We want the volume per atom of TiNb3O8 (Immm) to equal 10.815 Å³, within 0.060 Å³. The setting we vary is the pressure. Each run is a PBEsol calculation in VASP. Keep in mind that only a few settings are available. They are 0, 4, 8 and 16 GPa.

Our starting point is 0 GPa. There the calculation gives 11.349 Å³. The current value is too high. Here the physics helps, since pressure lowers the volume per atom. The next setting is therefore 4 GPa. It gives 11.167 Å³. A linear estimate from the last two runs points to about 11.7 GPa. We cannot use that exact value. The closest setting is 8 GPa, and it gives 10.998 Å³. A straight line through the two latest points crosses the target at roughly 12.3 GPa. So we go to 16 GPa, the nearest setting. This gives 10.694 Å³. Look at 8 GPa and 16 GPa. No other setting lies between them. The target of 10.815 Å³ falls between their results. But both results miss the tolerance. So the search ends with 16 GPa as the closest, at 10.694 Å³. Drawing a straight line between the two results gives about 12.8 GPa.